The target is a surface energy of 2.9 J/m², with a tolerance of 0.1 J/m², among 11 films with (11-20) faces. Each candidate is calculated in turn with PET-MAD-S 1.6 in UPET.

For each candidate, the mean nearest-neighbour distance is already known from earlier calculations:

```
candidate           crystal structure   film  mean nearest-neighbour distance (Å)
BaSi2(11-20)                   P6/mmm  8.2 Å                               2.7389
AlGaAu(11-20)                    R-3m  8.5 Å                               2.5973
ZrHf3N4(11-20)                   R-3m  4.8 Å                               2.2095
ZnSiN2(11-20)                     R3m  9.2 Å                               1.7531
MoC(11-20)                    WC type  7.3 Å                               2.1025
Na3Ag2Cl5(11-20)                 R-3m  4.0 Å                               2.6255
Al2Ga3SbAs4(11-20)                R3m  4.1 Å                               2.4274
AlN(11-20)                   P6_3/mmc  8.3 Å                               1.8822
TaNbC2(11-20)                   P-6m2  7.4 Å                               2.0907
AlAg(11-20)                      R-3m  4.4 Å                               2.7762
Ga3In2As5(11-20)                  R3m  6.2 Å                               2.4985
```

Earlier results for films with (11-20) faces show that those with a larger mean nearest-neighbour distance mostly have a lower surface energy. This guides the choice of candidates.

For AlAg(11-20), the first candidate, the result is 1.2 J/m².

Too low. The search turns to ZrHf3N4(11-20), whose mean nearest-neighbour distance of 2.2095 Å is smaller, and finds 2.9 J/m².

This crystal is the one that was looked for, found after two runs.